The maximum zone-centre phonon frequency without LO shift of SrGa2 (P6/mmm) should reach 223.5 cm⁻¹, within 0.5 cm⁻¹. The strain along [1-100] under uniaxial stress needed for this is found from PET-OMAD-S calculations in UPET. Calculations are available only at the following settings: -0.8, 0, +0.8 and +1.6 %.

The search begins at +1.6 %, with a result of 219.0 cm⁻¹. Since the first run sat at the edge of the available settings and fell short, the next run uses +0.8 % from the remaining side. The result is 220.8 cm⁻¹. Moving further in the same direction, the run at 0 % gives 223.3 cm⁻¹. This is within the tolerance, which ends the search after three runs.